Using PBE+D3(BJ) in GPAW, we search for the biaxial strain in the (0001) plane that gives Al4Se3S (P3m1) an effective electron mass of 0.67 mₑ, within 0.01 mₑ. Only the settings -1.5, 0, +1.5 and +3 % were available for the calculations.

The search begins at 0 %, with a result of 0.77 mₑ. The value is above the target. With only one run we cannot tell which direction helps, so we try -1.5 % as well, which gives 0.85 mₑ. From the last two runs, a linear estimate gives about +1.9 %. We take the nearest available setting, +1.5 %, and obtain 0.71 mₑ. A linear estimate from the last two runs puts the target near +2.4 %, so we run at +3 %, the closest setting available, and get 0.67 mₑ. The result is within the tolerance, so the search is complete after four runs in total.